For CaCuP (P6_3/mmc), we search for the biaxial strain in the (0001) plane that gives a density of 4.054 g/cm³ within 0.005 g/cm³, using r2SCAN in VASP 6.6.1. For this question, the data set offers runs at -1, -0.5, 0, +0.5 and +1 % and nowhere else.

A first run at -1 % returns 4.106 g/cm³.

The current value is too high, and stretching a crystal usually lowers its density. The search therefore continues with 0 %, where it finds 4.054 g/cm³. That matches the target of 4.054 g/cm³ within the tolerance, and the search ends after two runs.